For Hf2TiCrN4 (P2/m), the question was which biaxial strain in the (100) plane would bring the mean nearest-neighbour distance to 2.20 Å, within 0.01 Å. Runs with MACE-MPA-0 in MACE were made to settle it. The available settings were -1.5, 0, +1.5 and +3 %, and no calculations were made between or beyond them.

A first run was made at -1.5 %. It gave 2.15 Å. Given a value that was too low, and given that stretching a crystal usually moves its atoms apart, the search moved to 0 %. The calculation returned 2.16 Å. The direction was right, though the step was too small. A run at +3 %, further along, gave 2.20 Å. The result was close enough to 2.20 Å, within the tolerance, and the search stopped here.